# Finding a crystal with the wanted maximum zone-centre phonon frequency without LO shift among crystals that contain magnesium

Our target is a maximum zone-centre phonon frequency without LO shift of 1713 cm⁻¹, within 9 cm⁻¹, among 8 crystals that contain magnesium. The maximum zone-centre phonon frequency without LO shift is calculated one crystal at a time with rVV10 in VASP 6.6.1.

For reference, these are the mean nearest-neighbour distances of the candidates from earlier calculations.

| candidate | structure | mean nearest-neighbour distance (Å) |
|---|---|---|
| Mg3BN3 | P4/mmm | 1.764 |
| MgAg | CsCl type | 2.891 |
| MgPd | CsCl type | 2.770 |
| MgS | zinc blende | 2.461 |
| MgGa2Se4 | R-3m | 2.465 |
| Mg2Al2Se5 | P-3m1 | 2.497 |
| MgSc2Se4 | R-3m | 2.572 |
| MgAl2Se4 | R-3m | 2.432 |

Earlier results for crystals that contain magnesium show that those with a larger mean nearest-neighbour distance mostly have a lower maximum zone-centre phonon frequency without LO shift. We use this to guide the choice.

Starting with MgPd, we get 231 cm⁻¹. The value is too low. Going to a smaller mean nearest-neighbour distance, the next candidate is Mg3BN3 at 1.764 Å, giving 1714 cm⁻¹. Close enough to 1713 cm⁻¹. This crystal is the one we were after.